Calculations with PBEsol in ABINIT 10.8.3 were made one candidate at a time to find which of 9 crystals that contain selenium had a band gap of 0.905 eV, with a tolerance of 0.070 eV. The crystal structures had been relaxed beforehand with LDA.

Already known for all candidates was the mean atomic mass, as shown in the following table.

```
candidate         mean atomic mass (u)
Cd2SeS (Pmn2_1)                  83.96
Cd4TeSe2S (Pm)                   95.91
Cd4Te2SeS (Pmm2)                101.98
Cd4Se3S (Pmm2)                   89.83
Hg4Te3Se (P-43m)                158.02
CdHgSeS (R3m)                   106.01
HgPbSeS (R3m)                   129.71
Zn8SeS7 (P3m1)                   51.65
MgZnSe2 (R3m)                    61.91
```

Earlier results for crystals that contain selenium had shown that those with a higher mean atomic mass mostly had a smaller band gap, and this guided the choice.

For Zn8SeS7, the first candidate, the band gap was 1.707 eV. As the value was above the target, Cd4TeSe2S was calculated next, having a higher mean atomic mass, 95.91 u. It gave 0.400 eV. By a linear estimate through the last two results, the target lay at a mean atomic mass of about 78.81 u. Of those not yet calculated, Cd2SeS, at 83.96 u, came closest. It gave 0.782 eV. The result fell short of the target, and a candidate with a lower mean atomic mass was chosen, MgZnSe2 at 61.91 u. This gave 1.700 eV. The search ended without a match. Taken together with the rule that had guided it, the results indicated that the desired crystal would have its mean atomic mass between 61.91 u and 83.96 u, yet none of the candidates still untried fell within that range. The nearest value obtained was that of Cd2SeS, at 0.782 eV.